Tuning the ionisation energy of WMo2S6 (single layer) by biaxial strain in its plane

At which biaxial strain in its plane does the ionisation energy of WMo2S6 (single layer) reach 5.658 eV, within 0.010 eV? Calculations with PBE in Quantum ESPRESSO answer this. The settings available for runs are 0, +1.2, +2.4 and +3.6 %, and no others.

First run: at 0 %, the value is 5.874 eV. The first run sat at the edge of the available settings. Its value came out too high. All remaining candidates lie on one side, and +1.2 % is next. It yields 5.800 eV. A straight line through the last two runs reaches the target at about +3.5 %. The nearest available setting is +3.6 %. It gives 5.663 eV. The tolerance is met, so the search ends. It took three runs in total.